For CuScO2 (P6_3/mmc), the question was which uniaxial strain along x would bring the energy above the undeformed crystal to 4.1 meV/atom, within 0.3 meV/atom. Runs with PBEsol in the unnamed code were made to settle it. Only +0.75, +1.5, +2.25 and +3 % were open to calculation, so the answer had to be chosen from among these values.

We began at +3 % and obtained 7.3 meV/atom. Given a value that was too high, and given that the energy rises as the crystal is deformed further, the search moved to +1.5 %. The calculation returned 1.9 meV/atom. The runs at +1.5 % and +3 % fell on either side of the target. A run at +2.25 %, between them, gave 4.2 meV/atom. The value was within the tolerance of the target, which ended the search.